We want the share of Al replaced by In at which Al (fcc) has a density of 2.8 g/cm³, to within 0.2 g/cm³. The runs below use PBEsol in VASP 6.6.1. For this question, the choice is limited to 0, 25, 50, 75 and 100 %, since those are the only settings at which runs are possible.

Run 1 is at 75 % and yields 6.5 g/cm³. Too high. One run is not enough to know which way to go, so the next run is at 50 %. It gives 5.6 g/cm³. Since the last step moved toward the target without reaching it, we go further, to 25 %, and obtain 4.4 g/cm³. The last change helped but fell short. Pushing on to 0 % yields 2.8 g/cm³. That result is close enough to the target, and the search ends.